## Finding the pressure at which GaInSbAs (C2/m) reaches a target density

Find the pressure at which GaInSbAs (C2/m) has a density of 7.33 g/cm³, within 0.04 g/cm³. The runs use PET-OMAD-S in UPET. The available settings are limited to 0, 2, 4 and 6 GPa.

We begin at 0 GPa and obtain 7.03 g/cm³.

So far the result is too low, and pressure raises the density. This points to 4 GPa, which gives 7.45 g/cm³.

Drawing a straight line through the last two points puts the target near 2.9 GPa. We run the nearest setting, 2 GPa, and get 7.25 g/cm³.

Between 2 GPa and 4 GPa the result passes 7.33 g/cm³, but no available setting lies within the tolerance. Best: 2 GPa, giving 7.25 g/cm³. A straight line through the two results gives about 2.8 GPa for 7.33 g/cm³.